The target is a density of 9.38 g/cm³ for Co2PdPtO4 (C2/m), with a tolerance of 0.01 g/cm³. The strain along [001] under uniaxial stress is varied, and each setting is calculated with PBE in VASP. Only the values 0, +1, +2 and +3 % can be sampled in the calculations.

We start at 0 %. The result is 9.53 g/cm³. The value is too high at this point. We moved to +2 %, since stretching a crystal usually lowers its density. The new value is 9.43 g/cm³. From a straight line through the last two points, the target lies at about +3.0 %. The run at +3 % gives 9.38 g/cm³. The result is within the tolerance, so the search stops. In total we made three runs.